The task was to find the share of Na replaced by Li at which the band gap of NaCl (rock salt) reached 5.12 eV, within 0.06 eV. This was determined with PBE calculations in Quantum ESPRESSO 7.5. Runs were restricted to 0, 25, 50, 75 and 100 %.

At 0 %, the initial run yielded 4.97 eV. The search started from an end setting, where the value was found to be too low. This left settings on one side only. 25 % followed and yielded 5.15 eV. This was within the tolerance, and the search ended after two runs. Interpolated between the runs, exactly 5.12 eV would have been reached at about 20.8 %.